The question here is which of 14 crystals that contain nitrogen reaches an effective electron mass of 0.24 mₑ, give or take 0.02 mₑ. We calculated the effective electron mass one candidate at a time, using PBE in FLEUR. The geometries were relaxed first, using PBEsol, and then kept fixed for these calculations. The table below lists the minimum direct gap of each candidate, taken from earlier calculations.

```
candidate,structure,minimum direct gap (eV)
Sc2InBN4,R-3m,2.002
Y2ScInN4,P4mm,0.418
Al2GaN3,I4/mmm,3.502
MgGeN2,R-3m,2.892
YSc2AlN4,Pm,2.067
Ca3SbN,Pm-3m,0.369
ScInN2,P-4m2,1.976
YSc2Al2N5,R-3m,1.411
YAlN2,R3m,2.557
AlBN2,Pmc2_1,4.624
Sc4InN5,I4/m,1.502
YScAl2N4,Pmm2,0.939
Sc2AlInN4,Pmm2,1.516
AlN,zinc blende,4.133
```

Among crystals that contain nitrogen, earlier results show that a larger effective electron mass is mostly found where the minimum direct gap is larger. This guided our choice.

First we calculated Sc4InN5: 0.56 mₑ. This is higher than we want, so we went to Ca3SbN, whose minimum direct gap of 0.369 eV is smaller. We get 0.15 mₑ. Following a straight line through the last two points, the target should be at a minimum direct gap of roughly 0.618 eV. Y2ScInN4 (0.418 eV) is the closest remaining candidate, and it gives 0.23 mₑ. This crystal fits the target of 0.24 mₑ, and the search ends after three runs.